Setting the density of GaAl3N4 (P3m1) by means of biaxial strain in the (0001) plane

Runs with MACE-MPA-0 in MACE are used to find the biaxial strain in the (0001) plane at which GaAl3N4 (P3m1) reaches a density of 4.02 g/cm³. A deviation of up to 0.01 g/cm³ is accepted. Calculations are available only at -1.5, 0, +1.5 and +3 %.

The search starts at 0 %. The result is 3.92 g/cm³. A result that is too low calls for a change of setting. The change is chosen because stretching a crystal usually lowers its density. −1.5 % is taken next. It yields 4.02 g/cm³. The result matches the target of 4.02 g/cm³ within the tolerance. No further run is needed.